## Locating the biaxial strain in the (001) plane at which TiGa (P4/mmm) attains a given maximum zone-centre phonon frequency without LO shift

The aim here is to find the biaxial strain in the (001) plane for which TiGa (P4/mmm) has a maximum zone-centre phonon frequency without LO shift of 269.0 cm⁻¹, within 0.5 cm⁻¹, using PBEsol calculations in GPAW 26.7.0. Runs are limited to -2.4, -1.2, 0, +1.2 and +2.4 %, and no intermediate settings are available.

At -2.4 %, the starting point, the result is 273.8 cm⁻¹. At the extreme setting used first, the value was too high. Settings on one side are therefore the only ones left, and 0 % was tried next. It gave 270.7 cm⁻¹. The last two results define a straight line that meets the target at about +1.3 %. At +1.2 %, the nearest setting available, the value is 268.1 cm⁻¹. No setting meets the tolerance. The target of 269.0 cm⁻¹ lies between the results for the neighbouring settings 0 % and +1.2 %, but neither is close enough. The closer of the two is +1.2 %, with 268.1 cm⁻¹, and a straight line between the two results reaches the target at about +0.8 %.